The aim is to find, among 11 crystals of space group P-3m1, one with a Fermi velocity of 8.744 ×10⁵ m/s, give or take 0.200 ×10⁵ m/s. Candidates are calculated one by one with PBE in the unnamed plane-wave code. From previous calculations, the volume per atom of every candidate is known. The table lists them.

| candidate | volume per atom (Å³) |
|---|---|
| NbMoN2 | 10.473 |
| TiMnP2 | 14.424 |
| AuRhSn2 | 21.289 |
| CuPtSn2 | 20.176 |
| Ta2W | 17.438 |
| NiPtTe2 | 20.473 |
| NbMoAs2 | 16.972 |
| Co2Pd | 12.608 |
| PtSb2 | 24.733 |
| PdPtSn2 | 20.825 |
| CoNiAs2 | 14.134 |

Among crystals of space group P-3m1, a larger volume per atom has mostly gone with a higher Fermi velocity in earlier results. That is used here to pick candidates.

We start with AuRhSn2. Its Fermi velocity comes out at 7.795 ×10⁵ m/s.

That is too low, so a crystal with a larger volume per atom is next: PtSb2, whose volume per atom is 24.733 Å³. It gives 8.602 ×10⁵ m/s.

That is a match, which ends the search after two runs.